The aim is to find, among 14 crystals of two elements, one with a Drude plasma energy of 8.659 eV within 0.200 eV. Candidates are calculated one at a time with PBE in FLEUR. The crystal structures had been relaxed beforehand with a different method, PBEsol. Values of Fermi velocity from prior calculations are available for all candidates:

| candidate | structure | mean Fermi velocity (×10⁵ m/s) |
|---|---|---|
| TiRu | CsCl type | 7.32 |
| YTl | CsCl type | 3.61 |
| NbMo | CsCl type | 8.59 |
| MoP | WC type | 6.29 |
| NbIr | P4/mmm | 6.24 |
| AgAu | P4/mmm | 12.06 |
| GaNi | CsCl type | 7.32 |
| TaMo | CsCl type | 8.09 |
| ZrN | rock salt | 10.30 |
| GaAg | WC type | 11.74 |
| ZnAu | CsCl type | 14.58 |
| AlRu | CsCl type | 5.67 |
| CaHg | CsCl type | 7.88 |
| ReW | CsCl type | 6.41 |

For crystals of two elements, previous results indicate that the Drude plasma energy is mostly higher where the Fermi velocity is higher. Candidates are chosen accordingly.

The search begins with ZrN. Its Drude plasma energy is calculated as 8.905 eV. As the value is above the target, NbMo is tried next, having a lower Fermi velocity (8.59 ×10⁵ m/s). It yields 8.500 eV. This matches the target of 8.659 eV within the tolerance, so the search is complete.